# AlGa5N6 (P3m1): matching a target minimum direct gap by varying the biaxial strain in the (10-10) plane

We searched for the biaxial strain in the (10-10) plane that gave AlGa5N6 (P3m1) a minimum direct gap of 2.767 eV, within 0.009 eV. The calculations used r2SCAN in the unnamed plane-wave code. The available settings were -3.6, -2.4, -1.2 and 0 %. No others could be used.

The first run was at 0 %. It gave 2.614 eV. The first run sat at the edge of the available settings, and its value came out too low. That left one side to search. -1.2 % came next and gave 2.697 eV. A linear estimate put the target at about -2.2 %. The next run used -2.4 %, the nearest setting. Result: 2.761 eV. This was within the tolerance. The search stopped.